Choice of the biaxial strain in the (0001) plane for a given band gap of AlN (wurtzite)

We search for the biaxial strain in the (0001) plane that brings the band gap of AlN (wurtzite) to 4.047 eV ± 0.020 eV. All runs use PBE in SIESTA. Calculations can be done at -0.5, 0, +0.5 and +1 % only.

First run: 0 %, giving 4.143 eV. This lies above the target. A second setting, +0.5 %, is tried to find the direction. The result is 4.035 eV. The result meets the target of 4.047 eV within the tolerance. The search ends after two runs. The exact target of 4.047 eV lies at about +0.444 %, by interpolation between runs.